This entry determines the biaxial strain in the (0001) plane at which Co (hcp) attains a volume per atom of 10.78 Å³, within a tolerance of 0.03 Å³. The calculations use r2SCAN and were run in VASP. The available settings are restricted to 0, +1.2, +2.4 and +3.6 %, and no intermediate values can be computed.

The initial run is made at 0 %. It gives 10.59 Å³. At this stage the result is too low. It is known that stretching a crystal usually gives it more volume, and the search therefore moves to +1.2 %, where the value is 10.76 Å³. The result is thus close enough to the target, and the search is complete after two runs.